Among 15 crystals that contain carbon, I looked for one with a mean nearest-neighbour distance of 1.604 Å within 0.020 Å, calculating the mean nearest-neighbour distance with PBEsol in CP2K for one candidate at a time.

The candidates and their known mean atomic masses are shown in the table below.

```
candidate      structure  mean atomic mass (u)
Ti2CN             P4/mmm                  30.4
SnC             wurtzite                  65.4
Hf2MoCN2            P3m1                  82.2
TiMoCN               R3m                  42.5
HfC          zinc blende                  95.3
TaNbCN              P3m1                  75.0
ZrSiSnC             P3m1                  62.5
Si5C3                R3m                  22.1
NbSiC2               R3m                  36.3
Si4Ge2Sn3C5           Cm                  48.1
Sc3AlC             Pm-3m                  34.8
Nb4BTe2C           P-3m1                  81.2
KCNO                 R3m                  20.3
HfNbC                R3m                  94.5
TaMoCN              P3m1                  75.7
```

I chose candidates using a trend seen in earlier results for crystals that contain carbon: those with a higher mean atomic mass mostly also have a larger mean nearest-neighbour distance.

1. My first calculation was for Nb4BTe2C, giving 2.423 Å.
2. The value exceeds the target. I therefore chose a candidate with a lower mean atomic mass, namely KCNO (20.3 u), and obtained 1.604 Å.

This matches the target of 1.604 Å within the tolerance, so the search ended here after two runs.